### Screening of crystals with the Heusler structure for a target longitudinal speed of sound

To identify a crystal with a longitudinal speed of sound of 6.622 km/s (tolerance 0.200 km/s) among 14 crystals with the Heusler structure, candidates were calculated sequentially with MACE-MPA-0 in MACE.

Values of mean nearest-neighbour distance for each candidate, from earlier calculations, are listed below.

```
candidate  mean nearest-neighbour distance (Å)
MnInCo2                                   2.61
LuMgZn2                                   2.93
BeFeCo2                                   2.38
PrMgCd2                                   3.19
NbAlFe2                                   2.57
LiCo2Sn                                   2.58
MnGaCo2                                   2.49
VAlFe2                                    2.48
Li2LaCd                                   3.12
ZrCo2Sn                                   2.71
CrBe2Co                                   2.31
InNi2Sn                                   2.74
TaAlRu2                                   2.68
TaAlFe2                                   2.56
```

The selection uses a trend from earlier results for crystals with the Heusler structure: where the mean nearest-neighbour distance is larger, the longitudinal speed of sound is mostly lower.

For CrBe2Co, the first candidate, the calculated longitudinal speed of sound is 7.230 km/s. Above target. Next is BeFeCo2, with a larger mean nearest-neighbour distance (2.38 Å). Result: 6.621 km/s. The crystal therefore matches the target, and no further candidates are needed.